We searched for the biaxial strain in the (001) plane that gave CuAu4 (C2/m) a mean nearest-neighbour distance of 2.733 Å, within 0.001 Å. The calculations used PBE in VASP. The answer had to come from runs at -1, -0.5, 0, +0.5 and +1 %. Those were the only settings allowed.

The search began at 0 %, which gave 2.726 Å. The result fell short. We needed a second point, so we ran at +0.5 %. The value was 2.719 Å. Fitting a straight line to the last two points gave about -0.50 %. At -0.5 %, the nearest available setting, the value was 2.733 Å. The result was close enough to the target of 2.733 Å. The search ended after three runs.